Search for the biaxial strain in the (10-10) plane that gives Mn2SeS (P3m1) a target Fermi velocity

At which biaxial strain in the (10-10) plane does Mn2SeS (P3m1) have a Fermi velocity of 1.806 ×10⁵ m/s? A deviation of up to 0.006 ×10⁵ m/s is accepted. The search uses PBEsol calculations run in GPAW. No runs can be made at settings other than -0.8, 0, +0.8 and +1.6 %.

The search starts at 0 %. The result is 1.775 ×10⁵ m/s.

The value falls short of the target. One result does not fix the direction. A second run at -0.8 % yields 1.809 ×10⁵ m/s.

The target of 1.806 ×10⁵ m/s is met within the tolerance. The search stops here.